Which of 8 crystals that contain hafnium has a volume per atom of 16.0 Å³, within 0.2 Å³? The volume per atom is calculated with MACE-MPA-0 in MACE, one candidate at a time. For each candidate, the mean atomic mass is known in advance. The table lists it.

| candidate | mean atomic mass (u) |
|---|---|
| SrCaHfSnO6 (Pmmm) | 52.1 |
| Hf2Ti2NbN5 (Imm2) | 61.6 |
| Sr2HfTaO6 (P4/mmm) | 63.1 |
| Ba2SrHf2TiO9 (Cmmm) | 60.7 |
| Hf2Pd (I4/mmm) | 154.5 |
| Hf2Mo2CN (Cmmm) | 95.8 |
| Zr4Hf3Sn (Pmm2) | 127.4 |
| HfAu2PbO4 (P-3m1) | 105.5 |

For crystals that contain hafnium, earlier results link a higher mean atomic mass to a larger volume per atom in most cases. Candidates are chosen with this in mind.

First, Hf2Ti2NbN5 is calculated. Result: 10.8 Å³. Below target, so the next candidate is HfAu2PbO4, with a higher mean atomic mass of 105.5 u. It gives 16.1 Å³. The search ends with this crystal.